To find which of 15 crystals of space group Imm2 that contain oxygen reaches a formation energy of -2.011 eV/atom (within 0.080 eV/atom), I ran MACE-MPA-0 in MACE on one candidate after another. The table below lists the volume per atom of every candidate, as known from earlier calculations.

| candidate | volume per atom (Å³) |
|---|---|
| Si2SnPbO8 | 10.86 |
| LuYGa2O6 | 11.31 |
| Mg2ZnHgO4 | 11.87 |
| Mg2Zn3O5 | 12.33 |
| SrCuPbO3 | 15.26 |
| RbLaCuO3 | 15.98 |
| ZrHfTiSiO8 | 11.13 |
| KNaLa2Ti4O12 | 12.13 |
| Zn2SiH2O5 | 11.99 |
| HfTiNbO6 | 10.40 |
| Zn3SO2 | 14.44 |
| Mg2Zn2SiSnO8 | 10.99 |
| Sr2IrS2O2 | 18.99 |
| ZnCdSn2O4 | 19.30 |
| HfNbGeO6 | 10.57 |

Earlier results for crystals of space group Imm2 that contain oxygen suggest that the formation energy is mostly higher when the volume per atom is larger. That guided my choice. I began with KNaLa2Ti4O12. Its formation energy comes out at -3.197 eV/atom. That is too low. The next candidate has a larger volume per atom. It is RbLaCuO3, at 15.98 Å³, and it gives -1.941 eV/atom. This is the one, and the search ends here.